Which of 13 crystals with the rutile structure has a lattice parameter a of 6.167 Å, within 0.080 Å? Calculations with PBE in VASP are run for one candidate at a time. The mean atomic mass is already known for every candidate. The table below lists it.

```json
[
  {"candidate": "Ti2N", "mean atomic mass (u)": 37},
  {"candidate": "RuS2", "mean atomic mass (u)": 55},
  {"candidate": "FeCl2", "mean atomic mass (u)": 42},
  {"candidate": "SrCl2", "mean atomic mass (u)": 53},
  {"candidate": "GeSe2", "mean atomic mass (u)": 77},
  {"candidate": "CaCl2", "mean atomic mass (u)": 37},
  {"candidate": "MgCl2", "mean atomic mass (u)": 32},
  {"candidate": "GeTe2", "mean atomic mass (u)": 109},
  {"candidate": "MgF2", "mean atomic mass (u)": 21},
  {"candidate": "V2N", "mean atomic mass (u)": 39},
  {"candidate": "ZnF2", "mean atomic mass (u)": 34},
  {"candidate": "SnF2", "mean atomic mass (u)": 52},
  {"candidate": "ZnCl2", "mean atomic mass (u)": 45}
]
```

Earlier work on crystals with the rutile structure links the mean atomic mass to the lattice parameter a. Where the mean atomic mass is higher, the lattice parameter a is mostly larger as well. This guides the selection.

SnF2 is calculated first. The result is 5.552 Å.

Since the result is too low, a candidate with a higher mean atomic mass is chosen. GeSe2 has a mean atomic mass of 77 u and gives 6.215 Å.

With this result the sought crystal is found. The search is complete.